## Matching a required density within a set of crystals of space group P-3m1 that contain nitrogen

Among 10 crystals of space group P-3m1 that contain nitrogen, one is sought whose density equals 8.1 g/cm³ within 0.3 g/cm³. The candidates are calculated one after the other with AM05 in VASP 6.6.1.

The following table gives the mean atomic mass of all candidates, as known beforehand.

```
candidate,mean atomic mass (u)
TaMoN2,76
HfW2N3,98
HfRu2N3,70
Hf2NbN3,82
NbMo2N3,54
Ti2NbN3,38
HfWN2,98
HfNb2N3,68
MnAg2N2,60
CrMoN2,44
```

Since earlier results for crystals of space group P-3m1 that contain nitrogen show that a higher mean atomic mass mostly accompanies a higher density, this relation serves as a guide in choosing among the candidates.

Starting with TaMoN2, the calculated density is 12.5 g/cm³. To lower the result, the search moves to a lower mean atomic mass: CrMoN2, with 44 u, gives 8.3 g/cm³. This lies within the tolerance, and the crystal is accordingly the one sought.